# Determination of the strain along [010] under uniaxial stress that gives SiO2 (C222_1) the required volume per atom

At which strain along [010] under uniaxial stress does SiO2 (C222_1) attain a volume per atom of 16.24 Å³, within a tolerance of 0.03 Å³? Calculations with Tersoff in LAMMPS are used to answer this. The set of admissible settings is restricted to 0, +1.5, +3 and +4.5 %.

The first run, at +1.5 %, gives 15.88 Å³. At this stage the result is too low. It is known that stretching a crystal usually gives it more volume. The search therefore moves to +4.5 %, where the calculated value is 16.22 Å³. This value agrees with the target of 16.24 Å³ within the tolerance, so no further run is required.